### A crystal with the wanted defect formation energy among point defects in crystals that contain niobium

Task: among 13 point defects in crystals that contain niobium, locate one whose defect formation energy lies within 0.200 eV of 2.601 eV. Each candidate gets its own MACE-MPA-0 calculation in MACE 0.3.16. Earlier calculations supply the maximum shift of a host atom of the candidates. They appear in the following table.

| candidate | crystal structure | defect | max. shift of a host atom (Å) |
|---|---|---|---|
| ZrNbCN | P4/mmm | C interstitial, cell of 33 atoms | 0.331 |
| TaNb3C4 | P-6m2 | B interstitial, cell of 33 atoms | 0.478 |
| TaNbO5 | Pmm2 | Nb-on-Ta antisite, cell of 28 atoms | 0.033 |
| NbAlO4 | Pbcn | O vacancy (next to 1 Al and 2 Nb), cell of 47 atoms | 0.401 |
| Sc2TaNbO8 | P2 | O vacancy (site 4 of 4), cell of 23 atoms | 0.172 |
| NbN | WC type | N vacancy, cell of 53 atoms | 0.015 |
| Zr3Hf2NbN6 | P2/m | N vacancy (next to 2 Hf, 2 Nb and 2 Zr), cell of 23 atoms | 0.082 |
| BaNb2PbO6 | P4/mmm | Ba vacancy, cell of 39 atoms | 0.160 |
| MgTaNbO6 | P-42_1m | Mg-on-Ta antisite, cell of 36 atoms | 0.159 |
| Ba2ZrNbO6 | Fm-3m | Ba vacancy, cell of 29 atoms | 0.114 |
| Nb5Se4 | I4/m | Nb interstitial, cell of 28 atoms | 0.323 |
| Nb2WCN2 | Amm2 | W vacancy, cell of 29 atoms | 0.121 |
| TiNbCo4 | F-43m | Ti-on-Nb antisite, cell of 24 atoms | 0.029 |

Among point defects in crystals that contain niobium, a larger maximum shift of a host atom mostly goes with a higher defect formation energy, according to earlier results. The search uses this to pick candidates.

The calculation for the C interstitial in ZrNbCN, our first pick, gives 4.277 eV.

Above target, so a smaller maximum shift of a host atom is next: the O vacancy in Sc2TaNbO8 (0.172 Å) gives 6.305 eV.

Against expectation, the O vacancy in Sc2TaNbO8 takes us further from the target. Clearly the maximum shift of a host atom is not the only factor. We carry on. Since the value is too high, we try the N vacancy in NbN, which has a smaller maximum shift of a host atom (0.015 Å). Result: 1.160 eV.

From the last two results, a straight line places the target at a maximum shift of a host atom of about 0.059 Å. The N vacancy in Zr3Hf2NbN6, with 0.082 Å, lies closest and yields 2.481 eV.

That matches 2.601 eV, and the search ends with this crystal after four runs.